# Search for a target work function among films with (11-20) faces that contain bismuth

Using PBE in GPAW 26.7.0, I went through 12 films with (11-20) faces that contain bismuth one at a time to find one with a work function of 4.17 eV, allowing 0.02 eV.

Values of mean nearest-neighbour distance for all candidates were available from earlier calculations, as follows:

```
candidate,crystal structure,film,mean nearest-neighbour distance (Å)
Ba2AgAuBi2(11-20),P-6m2,7.5 Å,3.03
GaInBi2(11-20),R-3m,6.4 Å,2.93
In2Bi3(11-20),–,"12 Å, In at the surface",3.09
Sn2Bi3(11-20),–,"12 Å, Sn at the surface",3.02
GeBi(11-20),–,"9 Å, Ge at the surface",2.67
Mn2BiSb(11-20),P-6m2,8.4 Å,2.74
MnBi(11-20),NiAs type,4.3 Å,2.76
VMnBi2(11-20),P-3m1,6.3 Å,2.76
Al2BiAs(11-20),R3m,6.4 Å,2.55
SnBi(11-20),–,"9 Å, Sn at the surface",3.01
In2Bi(11-20),P6_3/mmc,11.0 Å,3.23
Bi(11-20),–,"9 Å, Bi at the surface",3.07
```

Among films with (11-20) faces that contain bismuth, earlier results showed mean nearest-neighbour distance and work function mostly moving in opposite directions: a larger mean nearest-neighbour distance usually meant a smaller work function. This guided the choice.

The search began with Al2BiAs(11-20), for which I got 4.75 eV. That was too high, so I took a crystal with a larger mean nearest-neighbour distance next: GaInBi2(11-20), with a mean nearest-neighbour distance of 2.93 Å. It gave 3.97 eV. That was too low, so I took a crystal with a smaller mean nearest-neighbour distance next: MnBi(11-20), with a mean nearest-neighbour distance of 2.76 Å. It gave 4.18 eV. The result was within the tolerance, so the search among the crystals ended here after three runs.